Calculations with PBEsol in VASP were run on one candidate at a time to find which of 14 crystals that contain gold had a mean nearest-neighbour distance of 2.8110 Å, within 0.0100 Å. For each candidate, the mean atomic mass was known beforehand:

```
candidate,structure,mean atomic mass (u)
Sc2AgAuO4,P-6m2,57.3
Au3Pd,P-6m2,174.3
NiAuSn,I4/mmm,124.8
Au4Pd5Sn3,P3m1,139.7
AuRhGe2,Pmn2_1,111.3
AuPt3,Cmmm,195.6
Cu3Au,Fm-3m,96.9
GaAgAu2,F-43m,142.9
AgAu4PdSn2,R3m,154.9
Ga2In5Ag3Au2,Cm,119.3
Cu3Au5,I4/mmm,146.9
AuIrGe2,Pmn2_1,133.6
Au7W,Fm-3m,195.3
AgAu3Pt,P1,178.8
```

Among crystals that contain gold, a higher mean atomic mass had mostly gone with a larger mean nearest-neighbour distance in earlier results, and the choice was guided by this.

1. The search began with Au3Pd, whose mean nearest-neighbour distance came out as 2.8228 Å.
2. Being too high, the value called for a crystal with a lower mean atomic mass. AgAu4PdSn2, at 154.9 u, was chosen and gave 2.8138 Å.

This crystal was within the tolerance of the target, and the search ended after two runs.